We search 12 crystals that contain chlorine for a density of 2.584 g/cm³, within 0.200 g/cm³, running PBE in VASP for one candidate at a time.

The mean atomic mass of each candidate is already known and listed below:

| candidate | mean atomic mass (u) |
|---|---|
| Pt2B2Cl (P4mm) | 89 |
| PdCl4 (Immm) | 50 |
| Sr2Cl (I4/mmm) | 70 |
| AlClF2 (P6_3/mmc) | 25 |
| CuAu2Cl3 (P-3m1) | 94 |
| Zr2Cl (P4/nmm) | 73 |
| KCl (zinc blende) | 37 |
| Cd3Cl2 (F-43m) | 82 |
| Be2SbCl (P6/mmm) | 44 |
| PtICl (P-1) | 119 |
| CaClF (P4/nmm) | 32 |
| Al5Cl2 (P6/mmm) | 29 |

Among crystals that contain chlorine, a higher mean atomic mass has mostly gone with a higher density in earlier results, and this guides which candidate we try.

1. First up is Cd3Cl2, which gives 4.191 g/cm³.
2. That result is too high, so a crystal with a lower mean atomic mass comes next: PdCl4, whose mean atomic mass is 50 u. It gives 2.711 g/cm³.

That matches the target within the tolerance. This crystal is the one we were looking for.